Which of these 14 crystals that contain niobium has a formation energy of -0.540 eV/atom, within 0.090 eV/atom? We find out by running PBE in SIESTA on one candidate at a time.

From earlier calculations we already have the volume per atom of each candidate, and we put them in a table.

| candidate | volume per atom (Å³) |
|---|---|
| Ti3NbN4 (Cmmm) | 9.98 |
| Ta3Nb3Ge2 (R32) | 17.38 |
| NbZn2 (cubic Laves) | 14.91 |
| TaNb2VAs2P2 (Pmn2_1) | 16.36 |
| Sr2NbInN4 (C2/m) | 14.60 |
| Sc2NbO5 (Cmc2_1) | 13.40 |
| NbSbO5 (Cc) | 12.44 |
| Nb12AlAgPt2 (P2/m) | 17.65 |
| TiNbV2Si8 (Pmm2) | 14.04 |
| NbAlRu2 (Heusler) | 14.87 |
| Li4NbO4 (I4/m) | 11.06 |
| KNbSe3 (R3m) | 28.15 |
| NbW2Mo (P2/m) | 16.50 |
| Ta3Nb3Pb2 (R32) | 19.55 |

For crystals that contain niobium, earlier results tell us something useful: when the volume per atom is larger, the formation energy is mostly higher too. So we let the volume per atom steer the search. Our first calculation, for NbW2Mo, gives a formation energy of -0.064 eV/atom. Since we're above the target, we try Sr2NbInN4, with its smaller volume per atom of 14.60 Å³. It gives -0.811 eV/atom. We take a linear estimate through the last two results: a volume per atom of about 15.29 Å³. The best match left is NbZn2, at 14.91 Å³, which gives -0.214 eV/atom. That is too high, so we pick a crystal with a smaller volume per atom: NbAlRu2, at 14.87 Å³, which gives -0.646 eV/atom. Here the search comes up empty. The rule and the data so far tell us to look for a volume per atom between 14.87 Å³ and 14.91 Å³. We go through the remaining candidates, and none of them lies there. Of all the results, the value for NbAlRu2, -0.646 eV/atom, comes nearest.